The goal here is to find the biaxial strain in the (0001) plane at which In4SbAsP2 (R3m) has a density of 5.17 g/cm³, within 0.01 g/cm³. We answer this with GFN1-xTB, using tblite. You may choose only among -0.8, 0, +0.8 and +1.6 %, since no other settings can be run.

The search begins with a run at 0 %, which gives 5.21 g/cm³.

To correct a value that is too high, we use the fact that stretching a crystal usually lowers its density. This leads to +0.8 %, and the run gives 5.16 g/cm³. Since this is close enough to 5.17 g/cm³, the search is complete.